Which of 14 crystals that contain aluminium has an effective electron mass of 0.39 mₑ, within 0.03 mₑ? The search answers this by calculating one candidate at a time with mBJ in VASP. The crystal structures had been relaxed with PBEsol before these calculations. Previous calculations provide the band gap of all candidates. The table below lists them.

```json
[
  {"candidate": "Al5GaSb3As3 (Pm)", "band gap (eV)": 1.265},
  {"candidate": "Al3P2N (Cmc2_1)", "band gap (eV)": 2.743},
  {"candidate": "AlFeBi2O6 (R3)", "band gap (eV)": 2.188},
  {"candidate": "Sc2AlInN4 (R-3m)", "band gap (eV)": 2.340},
  {"candidate": "AlNO4 (P3_221)", "band gap (eV)": 7.872},
  {"candidate": "AlGa2InSb2As2 (Pm)", "band gap (eV)": 0.693},
  {"candidate": "Al3InN4 (Cm)", "band gap (eV)": 3.201},
  {"candidate": "Al2GaSb2P (P3m1)", "band gap (eV)": 0.799},
  {"candidate": "Al2GaInSb2As2 (Pm)", "band gap (eV)": 0.757},
  {"candidate": "Al5As2P3 (R3m)", "band gap (eV)": 1.994},
  {"candidate": "ScAl2GaO6 (Imm2)", "band gap (eV)": 4.588},
  {"candidate": "Al4As3P (Amm2)", "band gap (eV)": 2.043},
  {"candidate": "Al2GaF9 (P4/mmm)", "band gap (eV)": 8.910},
  {"candidate": "Al4Sb3As (P-43m)", "band gap (eV)": 1.359}
]
```

Within crystals that contain aluminium, the effective electron mass is mostly larger where the band gap is larger. This rule from earlier results directs the search.

Sc2AlInN4 is calculated first. It gives 0.66 mₑ.

The value is above the target. The next candidate should have a smaller band gap. Al4Sb3As has 1.359 eV, and it gives 0.21 mₑ.

A linear estimate gives about 1.751 eV for the band gap. Among the remaining crystals, Al5As2P3 at 1.994 eV is nearest. It gives 0.37 mₑ.

Al5As2P3 gives 0.37 mₑ, close enough to 0.39 mₑ. No further candidate is needed.